The task is to find the strain along [100] under uniaxial stress that gives SiC3 (Imm2) a band gap of 0.647 eV within 0.020 eV. Each run is a PBEsol calculation in VASP. Runs are restricted to the following settings: 0, +1, +2 and +3 %.

The first run is at 0 % and gives 0.236 eV. The opening run was at the limit of the settings and gave too low a value. All other settings are therefore on the same side, and +2 % came next. It returned 0.548 eV.

From the last two runs, a linear estimate lands at about +2.6 %. At +3 %, the closest setting available, the result is 0.655 eV. The value is acceptably close to 0.647 eV, so no further runs are needed.

All runs mentioned so far are collected below in the order they were run.

```
strain (%)  band gap (eV)
0                   0.236
2                   0.548
3                   0.655
```